Finding the strain along [111] under uniaxial stress that gives CdS (zinc blende) a target density

At which strain along [111] under uniaxial stress does the density of CdS (zinc blende) reach 4.796 g/cm³, within 0.005 g/cm³? We answer this with Stillinger-Weber calculations in LAMMPS. Only 0, +1.2, +2.4 and +3.6 % can be chosen as settings for a run.

We begin with +2.4 %, which gives 4.760 g/cm³. At this point the value is too low. Recall that stretching a crystal usually lowers its density. Following this, we move to +1.2 %, which gives 4.795 g/cm³. With this, we are within the tolerance of the target, and no further runs are needed.